Looking through crystals with the Heusler structure for the right volume per atom

Using VASP 6.6.1 with BEEF-vdW, I went through 9 crystals with the Heusler structure one at a time to find one with a volume per atom of 14.63 Å³, within 0.20 Å³. The candidates, with their mean atomic mass, which is known already:

```
candidate  mean atomic mass (u)
FeCo2Pb                   95.23
TaAlRu2                  102.52
InCuPd2                   97.80
CuPd2Ge                   87.25
CuPd2Sn                   98.77
TiFe2Si                   46.91
AlFe2Sn                   64.35
V2CrFe                    52.43
ZnFeCo2                   59.77
```

For crystals with the Heusler structure, previous results show the volume per atom is mostly larger where the mean atomic mass is higher. We use this to pick the next candidate.

TiFe2Si goes first and comes out at 11.51 Å³. That's too low, so next is a crystal with a higher mean atomic mass: FeCo2Pb, at 95.23 u. It gives 14.54 Å³. So this crystal is the one, and no further candidates need checking.